The aim was a volume per atom of 10.77 Å³ for ScZnAlO4 (R3m), to within 0.02 Å³, by adjusting the biaxial strain in the (0001) plane. The calculations used MACE-MPA-0 in MACE. Runs are possible at -3, -2, -1 and 0 % and at no other settings.

At 0 %, the calculation gives 11.14 Å³. At this point the result is too high. It is known that stretching a crystal usually gives it more volume, so the search moves to -2 %. This gives 10.89 Å³. Linearly, the target would be reached at about -3.0 %. The nearest setting available is -3 %, and it yields 10.76 Å³. This lies within the tolerance, so the search ends here.